Which of 16 crystals that contain aluminium has a minimum direct gap of 4.6 eV, within 0.2 eV? The minimum direct gap is determined for one candidate at a time with SIESTA 5.4.2 using LDA. Before these calculations, all structures were relaxed using PBE. Listed below is the known mean atomic mass of each candidate crystal.

| candidate | mean atomic mass (u) |
|---|---|
| Al2O3 (R-3c) | 20.4 |
| YSc2AlN4 (Cm) | 32.7 |
| BaZrAl2O6 (Imm2) | 37.9 |
| AlIn2BN4 (Cm) | 40.4 |
| SrZrAl2O6 (P4/mmm) | 32.9 |
| Sc2AlGaInN5 (Cm) | 37.1 |
| Al4SiO8 (C2/m) | 20.3 |
| YScAlN3 (I4mm) | 33.8 |
| ScAlO3 (R3c) | 24.0 |
| BaTiAl2O6 (P4/mmm) | 33.5 |
| Al4GaSb5 (R3m) | 78.6 |
| Al2GaAs3 (Imm2) | 58.1 |
| ScAl3N4 (P3m1) | 22.7 |
| Mg4NbAlO8 (I-4) | 24.7 |
| YAlGaN3 (Cm) | 37.9 |
| TaNbAl2Pb4O12 (I4/mmm) | 67.4 |

The choice of candidates was guided by earlier results for crystals that contain aluminium, in which a higher mean atomic mass is mostly accompanied by a smaller minimum direct gap. The first calculation, for Al2GaAs3, returns 1.1 eV. Since the target is undershot, the next candidate is Al2O3, whose mean atomic mass is lower at 20.4 u, and it returns 5.8 eV. Joining the last two results by a straight line suggests a mean atomic mass near 30.0 u. The nearest remaining candidate is YSc2AlN4, with 32.7 u, for which the result is 1.2 eV. On a linear estimate from the two latest results, the target corresponds to a mean atomic mass of roughly 23.6 u, so ScAlO3 (24.0 u), the closest of those left, is calculated next and yields 4.7 eV. This value matches the target of 4.6 eV within the tolerance, so this crystal is the one sought.